# Target mean nearest-neighbour distance of NbW3S8 (P-6m2): scan over biaxial strain in the (0001) plane

This search looked for the biaxial strain in the (0001) plane at which NbW3S8 (P-6m2) had a mean nearest-neighbour distance of 2.4381 Å, within 0.0020 Å. All runs used PBE+D3(BJ) in VASP. Calculations were possible only at -2.4, -1.2, 0, +1.2 and +2.4 %, so the search was restricted to these settings.

A first run was made at +1.2 %. It gave 2.4288 Å. The value at that point was too low. Since stretching a crystal usually moves its atoms apart, the next run used +2.4 %, which gave 2.4375 Å. This was within the tolerance, and the search ended there.